Dependence of the band gap of HfGe2SnO8 (I-4) on strain along [001] under uniaxial stress

The target is a band gap of 2.375 eV for HfGe2SnO8 (I-4), within 0.006 eV. The corresponding strain along [001] under uniaxial stress is located by a sequence of PBEsol calculations in VASP. Runs can be performed at -1.6, -0.8, 0, +0.8 and +1.6 % and at no other settings.

The first run, at 0 %, gives 2.406 eV.

The first result lies above the target, but the direction in which to proceed cannot be inferred from one run. At −0.8 %, the value is 2.436 eV.

Linear estimation from the last two results places the target near +0.83 %. The closest setting available is +0.8 %, where the value is 2.374 eV.

The result is within the tolerance, so the search is complete after three runs.